The mean nearest-neighbour distance of Y3Si6N11 (P4bm) should come to 1.815 Å, within 0.001 Å. I search over the pressure, with PBE in VASP. Only 0, 1.5, 3 and 4.5 GPa can be computed, so I stay with those.

I start at 4.5 GPa. It gives 1.812 Å. The value so far is too low. Since pressure usually brings the atoms closer together, I moved to 1.5 GPa, which gave 1.818 Å. The last two points, joined by a straight line, put the target near 3.0 GPa. Closest available: 3 GPa. It gives 1.815 Å. That is within the tolerance, so I stop here.

The table lists every run so far, in the order of execution.

```
pressure (GPa)  mean nearest-neighbour distance (Å)
4.5                                           1.812
1.5                                           1.818
3                                             1.815
```